How to screen crystals of space group R3m for a target density of states near the Fermi level

Using PBEsol in ABINIT, we will calculate the density of states near the Fermi level of 9 crystals of space group R3m one by one until we find one at 0.381 states/eV per atom, allowing a deviation of 0.020 states/eV per atom.

The table below collects the volume per atom for all candidates, known from earlier calculations.

| candidate | volume per atom (Å³) |
|---|---|
| SrZrAg2Sn2 | 24.873 |
| AlBSb2 | 23.333 |
| Al2NiCu | 13.037 |
| Si7C | 17.502 |
| Al2CuAg | 14.941 |
| GaSbP2 | 25.276 |
| GaBAsP | 16.740 |
| NbSiC2 | 12.138 |
| ZrHf2N2 | 13.803 |

For crystals of space group R3m, earlier results show a common pattern: when the volume per atom is larger, the density of states near the Fermi level is mostly lower. Let's use that to pick candidates. First on the list is NbSiC2, which gives a density of states near the Fermi level of 0.463 states/eV per atom. Because the result is too high, we choose Al2CuAg, whose volume per atom of 14.941 Å³ is larger. Its result is 0.278 states/eV per atom. Using a straight line through the two latest results, the estimate is a volume per atom of about 13.380 Å³. Of the candidates left, Al2NiCu (13.037 Å³) is closest, and its result is 0.461 states/eV per atom. From the last two results, a linear estimate points to a volume per atom of roughly 13.869 Å³. We try ZrHf2N2, whose volume per atom of 13.803 Å³ is nearest, and obtain 0.431 states/eV per atom. So far the search has not found a match. From the results and the rule that guided the search, the crystal we want should have a volume per atom between 13.803 Å³ and 14.941 Å³, yet none of the remaining candidates falls in that range. The closest result came from ZrHf2N2, with 0.431 states/eV per atom.